Which of 11 crystals that contain bromine has an elastic constant C12 of 13.8 GPa, within 2.0 GPa? The elastic constant C12 is calculated with MACE-MPA-0 in MACE, one candidate at a time.

The mean nearest-neighbour distance of each candidate, taken from earlier calculations, is listed below.

| candidate | structure | mean nearest-neighbour distance (Å) |
|---|---|---|
| Zn2SbBr | R-3m | 2.810 |
| CsGeBr3 | cubic perovskite | 3.049 |
| ThPbBr6 | P-31c | 2.885 |
| RbPbBr3 | cubic perovskite | 3.245 |
| Sr3Ru2Br2O5 | I4/mmm | 2.381 |
| Li6BrClO2 | P4/mmm | 2.133 |
| Na2BrCl | P4/mmm | 3.113 |
| SrBr2 | fluorite | 3.222 |
| Y2PBr2Cl | P4/mmm | 2.800 |
| CsLuBr2Cl2 | R3m | 2.870 |
| Cs2BrCl | P4/mmm | 3.696 |

Earlier results for crystals that contain bromine show that those with a larger mean nearest-neighbour distance mostly have a lower elastic constant C12. This trend, which holds for crystals that contain bromine, was used to guide the choice.

The first candidate is Sr3Ru2Br2O5. Its elastic constant C12 comes out as 61.0 GPa. To bring the value down, SrBr2 is calculated (mean nearest-neighbour distance 3.222 Å, larger): 12.8 GPa. This crystal is the one sought, and the search ends here.